## Selection of crystals that contain rubidium by transverse speed of sound

Among 11 crystals that contain rubidium, one with a transverse speed of sound of 1.6 km/s, within 0.1 km/s, was sought. Candidates were calculated one after another with PET-OMat-S, using UPET. Values of volume per atom from earlier calculations were available for all candidates and are given below.

\begin{tabular}{lrr}
\hline
candidate & structure & volume per atom (Å³) \\
\hline
Rb2KAsF6 & Fm-3m & 19.8 \\
RbSr3AsSe2 & P4/mmm & 37.7 \\
Rb2Li2SeS & P2\_1/m & 25.7 \\
RbRe2O6 & Fd-3m & 15.3 \\
Rb2Bi3 & Fmmm & 43.8 \\
RbAl6Au4 & P-6m2 & 19.2 \\
RbTl6Au4 & P-6m2 & 27.9 \\
Rb5Cd2As3 & I4/mmm & 34.8 \\
CsRbSnCl6 & F-43m & 33.2 \\
RbKSr6 & P-6m2 & 59.6 \\
RbAlC2O6 & R-3 & 12.6 \\
\hline
\end{tabular}

Earlier results for crystals that contain rubidium showed that those with a larger volume per atom mostly had a lower transverse speed of sound, and this guided the choice of candidates.

Rb2Bi3 was calculated first. Its transverse speed of sound was 1.0 km/s. The value lay below the target, so Rb5Cd2As3, with a smaller volume per atom (34.8 Å³), followed. It gave 1.6 km/s. After two runs, Rb5Cd2As3 gave 1.6 km/s, which met the target.